A target minimum direct gap among crystals that contain lead

Using LDA in GPAW, we calculate the minimum direct gap of 12 crystals that contain lead one at a time until one comes to 1.7 eV, within 0.1 eV. The calculations start from structures that had already been relaxed with rVV10. The table below lists the known mean atomic mass of each candidate.

| candidate | structure | mean atomic mass (u) |
|---|---|---|
| Sn2Pb6Te3Se5 | Pm | 141.14 |
| SnPb3O4 | I4mm | 100.54 |
| PbH9C3I | P2_1/m | 27.09 |
| TiSnPb2O6 | P4mm | 67.70 |
| PbBr2 | P6_3mc | 122.34 |
| CdPbTe2 | P6_3mc | 143.70 |
| PbO | P4/nmm | 111.60 |
| ScPbAsI2 | P-6m2 | 116.18 |
| PbBr2 | R-3m | 122.34 |
| YPbAsI2 | P-6m2 | 124.97 |
| Pb4TeSeS2 | Pm | 137.44 |
| LuPbAsI2 | P-6m2 | 142.18 |

Previous results for crystals that contain lead point to a simple trend, in which those with a higher mean atomic mass mostly have a smaller minimum direct gap. The choice of candidates follows this trend.

1. Our first choice is Sn2Pb6Te3Se5. Its minimum direct gap is 0.2 eV.
2. The result is below the target, so we pick a crystal with a lower mean atomic mass. TiSnPb2O6, at 67.70 u, gives 2.2 eV.
3. That is too high, so next comes a crystal with a higher mean atomic mass: SnPb3O4, whose mean atomic mass is 100.54 u. It gives 1.7 eV.

With this result inside the tolerance, the search has found its crystal after three runs.